Finding the pressure that gives ScAlGa2N4 (Pm) a desired minimum direct gap

To find out which pressure gives ScAlGa2N4 (Pm) a minimum direct gap of 2.914 eV, within 0.010 eV, we carry out a series of PBEsol calculations in VASP 6.6.1. Calculations are available only at the following settings: 0, 2, 4 and 6 GPa.

At 6 GPa, the first run gives 2.977 eV. Starting at the limit of the range, the first run gave too high a value. The remaining settings all lie on one side of it. Of these, 2 GPa comes next. Its run gives 2.837 eV.

Drawing a straight line through the two most recent results, the target lies at roughly 4.2 GPa. At the nearest setting, 4 GPa, the result is 2.908 eV. Since this agrees with 2.914 eV within the tolerance, the search is complete after three runs.